We determine the pressure at which the lattice parameter a of NaBi (P4/mmm) reaches 3.3796 Å, within 0.0030 Å, using PBEsol calculations in Quantum ESPRESSO 7.5. Calculations are available only at 0, 0.5, 1 and 1.5 GPa.

The first run, at 0 GPa, gives 3.4006 Å.

It is known that pressure usually shortens the lattice parameters. As the result was too high, the search moved to 0.5 GPa and obtained 3.3871 Å.

The linear estimate from the last two runs places the target near 0.78 GPa. We run at 1 GPa, the closest available setting, and obtain 3.3745 Å.

Although 3.3796 Å falls between the results for the adjacent settings 0.5 GPa and 1 GPa, neither lies within the tolerance. The closest result is 3.3745 Å, from 1 GPa. A linear estimate between the two places the target at about 0.80 GPa.

For reference, the table gives all runs in the sequence in which they were performed.

| pressure (GPa) | a (Å) |
|---|---|
| 0 | 3.4006 |
| 0.5 | 3.3871 |
| 1 | 3.3745 |